Out of 16 crystals that contain silicon, which one has an effective electron mass of 0.172 mₑ (within 0.020 mₑ)? To find out, we calculated the effective electron mass for the candidates one after the other, using r2SCAN in GPAW.

From earlier calculations we already know the minimum direct gap for every candidate. These values are shown here:

\begin{tabular}{lrr}
\hline
candidate & structure & minimum direct gap (eV) \\
\hline
Si5Sn3 & P-43m & 0.812 \\
HfSi2GeO8 & Immm & 3.249 \\
LaLuSi2O7 & C2 & 5.306 \\
SiO2 & P6\_3/mmc & 6.088 \\
MgSiAs2 & I-42d & 1.528 \\
MgSiSbAs & I2\_12\_12\_1 & 1.026 \\
BaSiF6 & P2/m & 3.059 \\
Si3SnC4 & P-43m & 2.090 \\
SiGeO4 & Cc & 5.428 \\
Rb2SiF6 & Fm-3m & 8.253 \\
Si3GeO8 & Fmm2 & 5.589 \\
LuYSi2O7 & C2/c & 5.381 \\
ZnSiN2 & R3m & 1.191 \\
TiSi2GeO8 & Imm2 & 2.289 \\
KAlSiO4 & P6\_3 & 5.336 \\
SnSiO4 & P2\_1/c & 2.979 \\
\hline
\end{tabular}

Earlier results for crystals that contain silicon show that those with a larger minimum direct gap mostly have a larger effective electron mass. We used this to guide which candidate to try.

We started with Rb2SiF6, which gives 0.534 mₑ.

The value is above the target, so we picked Si3GeO8, which has a smaller minimum direct gap (5.589 eV). Its result is 0.621 mₑ.

For Si3GeO8, the result moved away from the target, against the rule of thumb, so the minimum direct gap is not all that counts. We carried on with the search. To bring the result down, we pick a crystal with a smaller minimum direct gap, namely TiSi2GeO8 (2.289 eV), and obtain 1.499 mₑ.

Against our rule of thumb, TiSi2GeO8 ends up further from the target. This shows that the minimum direct gap is not the only thing that counts, so we continued the search. As the value exceeds the target, a candidate with a smaller minimum direct gap is chosen, namely Si5Sn3 (0.812 eV), which yields 0.177 mₑ.

This crystal fits the target of 0.172 mₑ, and the search ends after four runs.